### Finding the pressure that gives MgZnSeS (P3m1) the maximum zone-centre phonon frequency without LO shift we want

At what pressure does the maximum zone-centre phonon frequency without LO shift of MgZnSeS (P3m1) reach 361.46 cm⁻¹, to within 3.00 cm⁻¹? In this example we answer that question with PBEsol calculations in VASP. We are limited to a fixed set of settings here, namely 0, 1.5, 3 and 6 GPa, so no other values can be chosen.

Starting at 6 GPa, we obtain 397.03 cm⁻¹.

Our first run sat at one end of the range of settings, and the value it gave was too high. The only way forward is towards the other end, so we try 1.5 GPa next and obtain 359.52 cm⁻¹. This lies within the tolerance, so the search is finished after two runs.